The aim of this search is to find which of 14 crystals of space group Pmm2 has a shear modulus of 95 GPa, within 6 GPa. The shear modulus is calculated for one candidate at a time with PET-MAD-S 1.6 in UPET 0.3.1.

For each candidate, the mean nearest-neighbour distance has been determined in earlier calculations. These values are as follows.

| candidate | mean nearest-neighbour distance (Å) |
|---|---|
| TlCdAg2 | 2.9714 |
| Al2GaInSb2As2 | 2.5538 |
| TiWCN | 2.1566 |
| TaNb3C4 | 2.2291 |
| Ti3Mo5N8 | 2.1283 |
| Ti2TaNbSi4 | 2.5868 |
| GaIn3Sb3P | 2.6862 |
| AlGa3Bi3P | 2.6288 |
| Al3InSb2P2 | 2.4986 |
| Al5GaSb2As4 | 2.4954 |
| Al4BiSb3 | 2.6880 |
| BaCaCd2Si2 | 2.8556 |
| CdGeCS | 2.1234 |
| Al2Ga2SbAs3 | 2.4851 |

The choice among the candidates draws on earlier results for crystals of space group Pmm2, in which those with a larger mean nearest-neighbour distance mostly have a lower shear modulus. The search started from BaCaCd2Si2, for which the calculated shear modulus is 25 GPa. Because the result is too low, a candidate with a smaller mean nearest-neighbour distance followed, namely Al2GaInSb2As2 with 2.5538 Å. The calculated value is 30 GPa. The result lies below the target. Accordingly, TaNb3C4 was selected, whose mean nearest-neighbour distance of 2.2291 Å is smaller. Its calculation yielded 183 GPa. A straight line through the last two results places the target at a mean nearest-neighbour distance of about 2.4159 Å. Of the remaining candidates, Al2Ga2SbAs3 comes nearest, at 2.4851 Å, and it gave 37 GPa. The search now ends without a result. According to the results so far and the rule that directed the search, a mean nearest-neighbour distance between 2.2291 Å and 2.4851 Å would be needed. None of the candidates not yet tried has a value in that range. The closest result belongs to Al2Ga2SbAs3, with 37 GPa.